## Searching crystals that contain lithium for a target density

Which of 13 crystals that contain lithium has a density of 5.270 g/cm³, within 0.200 g/cm³? You calculate the density for one candidate at a time with r2SCAN in the unnamed code.

Here is the known mean atomic mass of each candidate.

\begin{tabular}{lrr}
\hline
candidate & structure & mean atomic mass (u) \\
\hline
Li2HfF6 & P-31m & 34.0 \\
LiYRhSb & F-43m & 80.1 \\
Li2SiF6 & P321 & 17.3 \\
Li3AlGa2O6 & Cm & 23.6 \\
Li2O & antifluorite & 10.0 \\
LiNbS3 & R3c & 39.2 \\
LiTaO3 & cubic perovskite & 47.2 \\
LiYbRhSb & F-43m & 101.2 \\
LiIO3 & P6\_3 & 36.4 \\
LiTaO3 & R3c & 47.2 \\
Li2InSbSe4 & I-4m2 & 70.8 \\
Li9BiSb2 & Immm & 42.9 \\
Li6Si2SnF18 & P3 & 20.7 \\
\hline
\end{tabular}

Among crystals that contain lithium, those with a higher mean atomic mass mostly have a higher density in earlier results, and this guides our choice.

The first candidate is Li2SiF6, and its density comes out as 2.986 g/cm³.

The value is too low. Next is LiTaO3 (R3c), whose mean atomic mass of 47.2 u is higher, and the result is 7.453 g/cm³.

From a linear estimate, the target sits at a mean atomic mass of about 32.6 u. Li2HfF6, with 34.0 u, is the nearest candidate left and gives 5.205 g/cm³.

The value is close enough to 5.270 g/cm³, so this crystal is the answer.